The uniaxial stress of V5SiB2 (I4/mcm) should come to −4.4 GPa, within 0.9 GPa. Calculations in the unnamed plane-wave code with r2SCAN show at which strain along [110] under uniaxial stress this happens. Runs are possible only at -2, -1, +1 and +2 %.

At +2 %, the first result is 8.1 GPa.
The value so far is too high. Since more stretching needs more tensile stress, the next run uses +1 %. It gives 4.2 GPa.
By a straight line through the two latest runs, the target falls at about −1.2 %. The closest setting, −1 %, yields −4.4 GPa.
With this result inside the tolerance, the search ends. It takes three runs in all.